# Setting the minimum direct gap of GaB5P3N3 (P-6m2) by adjusting the pressure

At which pressure does the minimum direct gap of GaB5P3N3 (P-6m2) reach 0.976 eV, within 0.007 eV? Calculations with GLLB-SC in GPAW answer this. The structures used here come from an earlier relaxation with rev-vdW-DF2. Only the settings 0, 0.5, 1, 1.5 and 2 GPa are available for the runs, so the answer has to be one of these.

The search begins with a run at 0 GPa, which gives 1.019 eV. Next comes 0.5 GPa, which gives 0.989 eV. It is chosen because the first run, made at the extreme setting, gave a value that was too high, so only settings on the opposite side are left to try. The direction was right, the step too short. A run at 1 GPa, further in the same direction, gives 0.956 eV. Between the neighbouring settings 0.5 GPa and 1 GPa the result passes the target of 0.976 eV, but neither of them lands within the tolerance. Of the two, 0.5 GPa comes closest, giving 0.989 eV. Drawing a straight line between the two results, the target would be reached at about 0.70 GPa.

The table below lists every run described above, in the order in which it was made.

```
pressure (GPa)	minimum direct gap (eV)
0	1.019
0.5	0.989
1	0.956
```